The task: among 9 crystals that contain lanthanum, find a crystal with a formation energy of -2.3487 eV/atom, within 0.1000 eV/atom. SIESTA 5.4.2 with optB88-vdW calculates one candidate after another. We know the volume per atom of each candidate from earlier calculations, and the table shows these values.

| candidate | structure | volume per atom (Å³) |
|---|---|---|
| LaY2ScO6 | Cm | 13.9 |
| LaAlO3 | I4/mcm | 11.2 |
| LaSiO | R-3m | 20.5 |
| LaYO3 | P3m1 | 15.2 |
| La2BeP2Te | P-6m2 | 32.1 |
| La2ScInO6 | R3 | 14.1 |
| KLaTa2O6 | Fm-3m | 13.2 |
| KLaTi2O6 | Pmm2 | 12.1 |
| La2In3Pt3 | Amm2 | 23.6 |

Among crystals that contain lanthanum, a larger volume per atom mostly goes with a higher formation energy, as earlier results show. The search uses this to choose its candidates.

A first calculation for KLaTi2O6 yields -3.5668 eV/atom. Too low, so we pick a crystal with a larger volume per atom, namely LaSiO at 20.5 Å³. It yields -2.3117 eV/atom. So the search ends here, with the crystal it looks for.